A transverse speed of sound of 1.779 km/s, within 0.040 km/s, is the target. The 11 candidates are crystals of three elements, and each is calculated individually with EAM in LAMMPS 22 Jul 2025. The candidates are listed below together with their mean nearest-neighbour distance. Each value is taken from earlier calculations.

| candidate | mean nearest-neighbour distance (Å) |
|---|---|
| Ta8NiPt3 (P422) | 2.646 |
| NiCu2Ag (P-3m1) | 2.561 |
| Ti7CoCu8 (Pmm2) | 2.592 |
| FeCoNi2 (Cmmm) | 2.499 |
| FeNi2Cu (R3m) | 2.502 |
| CoNi2Cu4 (Imm2) | 2.504 |
| FeCoNi (Pmc2_1) | 2.502 |
| Co3AgW2 (R-3m) | 2.584 |
| TiTaFe2 (Heusler) | 2.617 |
| Fe3Co2Ni (P4/mmm) | 2.456 |
| FeCo2Ni (P4mm) | 2.506 |

Earlier results for crystals of three elements point to a relation between mean nearest-neighbour distance and transverse speed of sound. A larger mean nearest-neighbour distance mostly comes with a lower transverse speed of sound. The search is guided by this relation.

The first candidate is Co3AgW2. Its transverse speed of sound comes out as 2.476 km/s.

Since the result is too high, Ta8NiPt3 is chosen next for its larger mean nearest-neighbour distance of 2.646 Å. It yields 1.806 km/s.

This value is within the tolerance. The search thus ends after two runs with this crystal.